The goal is an elastic constant C12 of 56 GPa, within 6 GPa, among 11 crystals that contain carbon. The candidates are calculated one by one with PBEsol in GPAW. The table below collects the volume per atom for every candidate, taken from earlier calculations.

| candidate | structure | volume per atom (Å³) |
|---|---|---|
| Sc3GaC | Pm-3m | 17.44 |
| Si2PbC3 | P3m1 | 12.72 |
| Si2Ge2SnC | P3m1 | 19.47 |
| Al4SeCN2 | I-42m | 13.21 |
| SiC | P6_3mc | 10.41 |
| Ti3MoC4 | I4/mmm | 9.91 |
| ZnCo3C | Pm-3m | 10.10 |
| Sc3PbC | Pm-3m | 18.27 |
| Hf2TaNbC4 | P4/mmm | 11.59 |
| WMoC | P3m1 | 12.29 |
| HfNbCN | P4/mmm | 11.25 |

To pick candidates, we rely on what earlier results for crystals that contain carbon show: those with a larger volume per atom mostly have a lower elastic constant C12.

A first calculation for HfNbCN gives an elastic constant C12 of 245 GPa. The target lies below this value. The next crystal should have a larger volume per atom, and Si2Ge2SnC, at 19.47 Å³, is chosen. Its result is 53 GPa. With this result the search is complete, as this crystal is the one we set out to find.